The question addressed here is which share of Mg replaced by Zn brings the mean nearest-neighbour distance of MgO (rock salt) to 2.120 Å, to within 0.002 Å, and it is answered by a series of PBEsol calculations with VASP. The setup permits computations at 0, 25, 50, 75 and 100 %, and no further settings are included in the series.

At 0 %, the starting point of the search, the result is 2.105 Å.

With the first run placed at the outermost setting and its result below the target, every remaining candidate lies on one side. The next step is 50 %, and it gives 2.119 Å.

With this value inside the tolerance, the search is complete after two runs.